This section describes a search: at which pressure does the volume per atom of Ca2ZnCl2O2 (I4/mmm) come to 14.8 Å³, within 0.1 Å³? The calculations were done with PBEsol+D3, using SIESTA. The choice is limited to 0, 5, 10 and 15 GPa. Runs at other settings are not possible.

We start at 10 GPa and obtain 14.2 Å³.

The result so far is too low, and pressure lowers the volume per atom. On that basis the search continues with 0 GPa, which returns 15.6 Å³.

The last two points, joined by a straight line, suggest about 5.7 GPa. We take the nearest available setting, 5 GPa, which gives 14.8 Å³.

With this result inside the tolerance, the search is complete. It took three runs in total.